Which of 8 crystals of space group P4/mmm that contain rhodium has a degree of spin polarisation near the Fermi level of 28.58 %, within 1.00 %? The degree of spin polarisation near the Fermi level is calculated for one candidate at a time. The calculations use PBE in VASP 6.6.1. The table lists the mean atomic mass of each candidate. These values are already known.

| candidate | mean atomic mass (u) |
|---|---|
| Co2Pt3Rh | 134.34 |
| Fe2PdRh | 80.25 |
| CeIn5Rh | 116.73 |
| Al3Co2Rh | 50.29 |
| Fe2NiRh | 68.32 |
| Mn2PdRh | 79.80 |
| Co2RhW | 101.15 |
| CoRh | 80.92 |

The choice is guided by earlier results. In crystals of space group P4/mmm that contain rhodium, the mean atomic mass and the degree of spin polarisation near the Fermi level mostly move in opposite directions. A higher mean atomic mass points to a lower degree of spin polarisation near the Fermi level.

First comes Al3Co2Rh. Its result is 31.56 %. Too high. The next candidate needs a higher mean atomic mass. That is Mn2PdRh, at 79.80 u. Its result is 43.50 %. Against the rule of thumb, Mn2PdRh moved the result away from the target. The mean atomic mass is not the only factor. The search continues. Since the value is too high, the search moves to a higher mean atomic mass. For Co2RhW, with 101.15 u, 16.78 % is obtained. The value is too low. The next crystal, CoRh, has a lower mean atomic mass: 80.92 u. It gives 29.25 %. That is close enough to 28.58 %. So this crystal is the answer. It took four runs.